# Search over biaxial strain in the (100) plane for a chosen maximum zone-centre phonon frequency without LO shift of ZnCdO2 (P4/mmm)

The target was a maximum zone-centre phonon frequency without LO shift of 431.24 cm⁻¹ for ZnCdO2 (P4/mmm), within 4.00 cm⁻¹, reached by varying the biaxial strain in the (100) plane. The calculations used r2SCAN in the unnamed code. Runs were possible only at 0, +1.2, +2.4 and +3.6 %.

At 0 %, the first run gave 491.42 cm⁻¹.

Since the opening run sat at the edge of the available settings and came out too high, only one direction was left to search. +2.4 % followed and returned 440.80 cm⁻¹.

The result moved toward the target but fell short. A run further on, at +3.6 %, gave 422.32 cm⁻¹.

Results for the neighbouring settings +2.4 % and +3.6 % fell on either side of 431.24 cm⁻¹, both outside the tolerance, so no setting was found. Interpolating linearly gave about +3.0 %. The closest run was +3.6 %, with 422.32 cm⁻¹.

All runs described above are listed below in the order in which they were made.

```json
[
  {"strain (%)": 0, "max. phonon at Γ, no LO shift (cm⁻¹)": 491.42},
  {"strain (%)": 2.4, "max. phonon at Γ, no LO shift (cm⁻¹)": 440.80},
  {"strain (%)": 3.6, "max. phonon at Γ, no LO shift (cm⁻¹)": 422.32}
]
```